Searching crystals of space group Cm that contain arsenic for a target band gap

Among 12 crystals of space group Cm that contain arsenic, one with a band gap of 1.07 eV, within 0.08 eV, is sought. Each candidate gets a separate HSE06 calculation in VASP 6.6.1. The crystal structures were relaxed beforehand with r2SCAN. The table lists the known mean atomic mass of each candidate.

```
candidate      mean atomic mass (u)
Ga3In2As5                      81.3
Al2Ga3InAs6                    69.0
GaIn5Sb3As3                   102.8
In6SbAs2P3                     87.8
B2SbAs                         54.6
Ga6Sb3As2P                     80.4
Nb2AsP                         72.9
MgVAsO6                        27.4
Al3GaIn2As3P3                  58.2
Al5Ga3Sb3As5                   67.7
AlGaIn8As10                    88.2
Ga6SbAs2P3                     65.2
```

Among crystals of space group Cm that contain arsenic, earlier results link a higher mean atomic mass to a smaller band gap in most cases. The search uses this.

First calculated is Ga3In2As5: 0.81 eV. Too low, so the search moves to a lower mean atomic mass and takes Nb2AsP (72.9 u), which yields 0.00 eV. The value of Nb2AsP went the wrong way, so the mean atomic mass does not settle the result on its own. The search continues. A lower mean atomic mass should raise the result, so B2SbAs (54.6 u) follows and gives 1.28 eV. A straight line through the last two results puts the target at a mean atomic mass of about 57.6 u. Of the remaining candidates, Al3GaIn2As3P3 comes nearest, at 58.2 u, and gives 2.12 eV. For Al3GaIn2As3P3, the result moved away from the target. The mean atomic mass is only a rough guide, and another candidate comes next. A higher mean atomic mass should lower the result, so Al5Ga3Sb3As5 (67.7 u) follows and gives 1.06 eV. The search ends here. This crystal meets the target of 1.07 eV.